This study identifies, by calculation, the strain along [111] under uniaxial stress required for the volume per atom of Ni3Ge (Cu3Au type) to equal 11.083 Å³ within 0.007 Å³. All runs use PBEsol as implemented in the unnamed code. The search is restricted to the discrete settings 0, +0.8, +1.6 and +2.4 %.

An initial run at 0 % yields 10.950 Å³. The present value is too low. Because stretching a crystal usually gives it more volume, the appropriate next setting is +0.8 %, and this yields 10.992 Å³. From a linear estimate through the last two points, the target should lie at roughly +2.53 %. At +2.4 %, the closest available setting, we obtain 11.081 Å³. The result agrees with 11.083 Å³ to within the tolerance, so the search ends here, after three runs in total.